Using VASP with PBE+D3(BJ), several runs were made to find the biaxial strain in the (001) plane at which HfS3 (P2_1/m) has a density of 5.64 g/cm³, allowing a difference of 0.02 g/cm³. Only a fixed set of settings is available for the runs, namely 0, +1.5, +3 and +4.5 %.

Starting at 0 %, the calculated value is 5.75 g/cm³. The current result is too high. From physics it is known that stretching a crystal usually lowers its density. Following this, the next run used +1.5 % and gave 5.63 g/cm³. Since this lies within the tolerance, no further runs are needed. If the runs are interpolated, the setting for exactly 5.64 g/cm³ comes out as about +1.38 %.